The question here is which of 15 crystals that contain molybdenum has an effective hole mass of 0.84 mₑ, within 0.02 mₑ. The effective hole mass was calculated with rev-vdW-DF2 in CP2K, for one candidate at a time. All structures were taken from an earlier relaxation with PBE+D3(BJ).

From earlier calculations, the band gap of each candidate is known. We list these values here.

| candidate | structure | band gap (eV) |
|---|---|---|
| W3MoSe6S2 | P3m1 | 0.60 |
| Mo5Te3Se7 | Cm | 0.68 |
| W2MoSe3S3 | Cm | 0.79 |
| W2Mo2SeS7 | Cm | 0.77 |
| WMo2Se3S3 | Cm | 0.74 |
| W3MoSe2S6 | Cm | 0.78 |
| W2MoSe2S4 | Cm | 0.79 |
| WMoTeSe3 | Pmn2_1 | 0.67 |
| WMoTe4 | Cm | 0.69 |
| W3MoS8 | Pmm2 | 0.80 |
| W3MoTe4Se4 | Pmm2 | 0.70 |
| W2MoSeS5 | Cm | 0.79 |
| WMoSe2S2 | Pm | 0.70 |
| NbReMo2S8 | Pm | 0.42 |
| MoSe2 | R3m | 0.73 |

Earlier results for crystals that contain molybdenum show that those with a larger band gap mostly have a smaller effective hole mass. We use this to guide the choice of candidates.

For the first candidate, W3MoS8, the calculation yields an effective hole mass of 0.65 mₑ. The value lies below the target. A crystal with a smaller band gap is therefore next: W3MoTe4Se4, whose band gap is 0.70 eV. It gives 1.08 mₑ. A straight line through the last two results puts the target at a band gap of about 0.76 eV. Of the candidates left, W2Mo2SeS7 comes nearest (0.77 eV), and it gives 0.70 mₑ. From the last two results, a straight line suggests a band gap of about 0.74 eV. The nearest candidate still available is WMo2Se3S3, with 0.74 eV, and its result is 0.76 mₑ. This is below the target, so we turned to MoSe2, whose band gap of 0.73 eV is smaller. Its result is 0.84 mₑ. With this result, the crystal is identified after five runs.